The target for Si (diamond) is a maximum zone-centre phonon frequency without LO shift of 511 cm⁻¹, within 2 cm⁻¹. The setting to find is the biaxial strain in the (110) plane, and r2SCAN calculations in VASP 6.6.1 are used for it. Calculations can be done at -3, -1.5, 0, +1.5 and +3 % and at no other setting.

The first run, at 0 %, gives 518 cm⁻¹. The value is above the target. To see which way the setting acts, we try -3 % and get 548 cm⁻¹. That moved the wrong way. We switch to the other side and try +1.5 %, which gives 511 cm⁻¹. Good enough. The search is finished.